Strain along [001] under uniaxial stress and the volume per atom of InNi2Sb (Pmn2_1)

At which strain along [001] under uniaxial stress does the volume per atom of InNi2Sb (Pmn2_1) reach 15.974 Å³, within 0.008 Å³? We answer this with PBEsol calculations in Quantum ESPRESSO. Runs are restricted to -4.5, -3, -1.5 and 0 %, and no other settings can be requested.

The first run, at 0 %, gives 16.035 Å³. Stretching a crystal usually gives it more volume. With the value so far too high, the search continues at -3 %, which yields 15.911 Å³. From a linear estimate the target lies at about -1.5 %. Running at the nearest setting, -1.5 %, yields 15.970 Å³. This meets the target of 15.974 Å³ within tolerance, and the search ends after three runs in total.